### Which of the films that contain tellurium has the wanted electron affinity

Candidates are 9 films that contain tellurium. Want electron affinity at 4.465 eV, within 0.030 eV. r2SCAN in the unnamed code, one at a time.

Band gap of the candidates, from earlier calculations:

| candidate | crystal structure | film | band gap (eV) |
|---|---|---|---|
| SnPbTeS(11-20) | R3m | 6.6 Å | 0.567 |
| Zn3Cd3TeSe3S2(10-10) | P31m | 18.9 Å | 1.830 |
| Pb5Te3Se2(11-20) | R-3m | 8.9 Å | 1.264 |
| CuBiTeO(100) | P4/nmm | 8.0 Å | 0.274 |
| MgCd4Te4S(010) | Cm | 4.6 Å | 2.595 |
| InMo3Te3(0001) | P6_3/m | 9.2 Å | 0.196 |
| Zn5Te3S2(11-20) | R3m | 8.2 Å | 2.297 |
| ZrGeTe4(110) | Cmc2_1 | 3.9 Å | 1.487 |
| Mg2Zn2CdTe5(010) | Imm2 | 8.9 Å | 2.393 |

Earlier results on films that contain tellurium: as the band gap rises, the electron affinity mostly falls. A larger band gap usually means a smaller electron affinity. This guides which candidate to try.

1. First calculation, Zn5Te3S2(11-20): 3.393 eV.
2. Under target, so smaller band gap next. Candidate InMo3Te3(0001), band gap 0.196 eV. Result: 4.445 eV.

This is the one. We stop here.